We have 12 crystals of space group P3m1 and want one whose longitudinal speed of sound is 4.63 km/s, give or take 0.10 km/s. The longitudinal speed of sound is calculated with PET-OMat-S in UPET, one candidate at a time.

The table gives the known mean atomic mass of each candidate.

\begin{tabular}{lr}
\hline
candidate & mean atomic mass (u) \\
\hline
Mg2Cd4Se3S3 & 69 \\
Ti4WCN4 & 44 \\
GePb2C & 125 \\
Al2Cu3Ag & 59 \\
B3BiSbAs & 73 \\
ZrWSi & 101 \\
HfNbRuN3 & 69 \\
AlGa2AsN2 & 45 \\
CoNi4Cu2Pt & 77 \\
Ta3Co2NiSi3 & 89 \\
TiTaCrN3 & 54 \\
VMo7C4 & 64 \\
\hline
\end{tabular}

In earlier results for crystals of space group P3m1, those with a higher mean atomic mass have tended to show a lower longitudinal speed of sound, and we use that to choose the next candidate.

Our first calculation, for CoNi4Cu2Pt, gives 5.16 km/s. To bring the value down to the target, we chose a crystal with a higher mean atomic mass, namely ZrWSi at 101 u. The result is 4.70 km/s. That matches the target of 4.63 km/s, so this crystal is our answer and the search is done.